## Finding the biaxial strain in the (0001) plane that gives PtIrO4 (P-3m1) a target volume per atom

The task is to find the biaxial strain in the (0001) plane at which PtIrO4 (P-3m1) has a volume per atom of 12.03 Å³, to within 0.02 Å³. The calculations use PBE+D3(BJ) in VASP. Our choice is restricted to -1.6, -0.8, 0, +0.8 and +1.6 %, because these are the only settings at which a run can be done.

We start at 0 % and obtain 11.94 Å³. So far the result is too low. We know that stretching a crystal usually gives it more volume, and this tells us which side to move to. The next setting is +1.6 %, and it gives 12.10 Å³. The linear estimate from the two latest results is about +0.90 %. The closest setting to that is +0.8 %, which gives 12.02 Å³. That is within the tolerance, and the search ends here.